The aim is to find the strain along [100] under uniaxial stress at which the uniaxial stress of LaLu2YO6 (Pm) reaches 2.96 GPa, within 0.20 GPa. This is determined from PET-OMAD-S calculations in UPET 0.3.1. Only the following settings can be computed: -2, -1, +1 and +2 %.

The initial run is at -2 %. It gives -1.81 GPa. The value so far is too low. Since more stretching needs more tensile stress, the next setting is -1 %, which gives -1.67 GPa. Moving further in the same direction to +1 % gives 1.52 GPa. The last two runs define a straight line that meets the target at about +1.9 %. Running at the nearest available setting, +2 %, gives 2.91 GPa. With this result the target of 2.96 GPa is met within the tolerance, after four runs in total.